### Value of the biaxial strain in the (010) plane for a chosen mean nearest-neighbour distance in Al3InAs2P2 (Pmm2)

The task is to find the biaxial strain in the (010) plane at which Al3InAs2P2 (Pmm2) has a mean nearest-neighbour distance of 2.46 Å, within 0.01 Å, using PBEsol in GPAW 26.7.0. Calculations are available only at the following settings: -1.5, 0, +1.5 and +3 %.

Starting at 0 %, the value comes out as 2.43 Å. The value so far is too low. Since stretching a crystal usually moves its atoms apart, the next run uses +1.5 %, which gives 2.44 Å. Still short of the target, the next run goes further, to +3 %, and yields 2.46 Å. This is within the tolerance, which ends the search after three runs.